**Controlling the density of Ba2CaB2O6 (C2/m) by biaxial strain in the (001) plane**

Calculations with PBEsol in VASP serve to find the biaxial strain in the (001) plane that brings the density of Ba2CaB2O6 (C2/m) to 4.84 g/cm³, to within 0.01 g/cm³. Calculations are available only at -3, -2, -1 and 0 %, so the answer must be chosen from these settings.

In the first run, at -1 %, the value obtained is 4.80 g/cm³. It is known that stretching a crystal usually lowers its density. The present value is too low, so the search moves to -3 % and obtains 4.88 g/cm³. A straight line through the last two runs reaches the target near -2.0 %. The nearest available setting, -2 %, gives 4.84 g/cm³. With this result inside the tolerance, the search stops.